# Tuning the mean nearest-neighbour distance of CsPbF3 (cubic perovskite) by biaxial strain in the (001) plane

For CsPbF3 (cubic perovskite), we need the biaxial strain in the (001) plane at which its mean nearest-neighbour distance comes to 2.5770 Å within 0.0020 Å. We find it with LDA runs in SIESTA 5.4.2. Runs can only be done at -1.5, -0.75, 0, +0.75 and +1.5 %.

Starting at -1.5 %, the calculation yields 2.5350 Å.

It is known that stretching a crystal usually moves its atoms apart. As the current value is too low, the search moves to -0.75 % and obtains 2.5492 Å.

From a straight line through the two latest results, the target should lie near +0.72 %. The closest setting, +0.75 %, gives 2.5695 Å.

The linear estimate from the last two runs is about +1.30 %. At +1.5 %, the nearest setting available, the result is 2.5758 Å.

This lies within the tolerance of the target, so the search ends after four runs.

For reference, all runs appear in the following table in order of execution.

```
strain (%),mean nearest-neighbour distance (Å)
-1.5,2.5350
-0.75,2.5492
0.75,2.5695
1.5,2.5758
```